We want to find the biaxial strain in the (001) plane at which AlIn3As2P2 (Pmm2) has an in-plane stress of -2.76 GPa, to within 0.30 GPa, using PET-OMat-S calculations in UPET 0.3.1. Calculations are available only at the following settings: -3, -1.5, +1.5 and +3 %.

We begin at +3 % and obtain 2.30 GPa. With the result too high, we can rely on a simple physical fact: more stretching needs more tensile stress. The setting that this suggests next is +1.5 %, and it gives 1.20 GPa. Drawing a straight line through the two most recent results, the target lies at roughly -3.9 %. At the nearest setting, -3 %, the result is -2.75 GPa. The result lies within the tolerance of the target value, so no further runs are needed.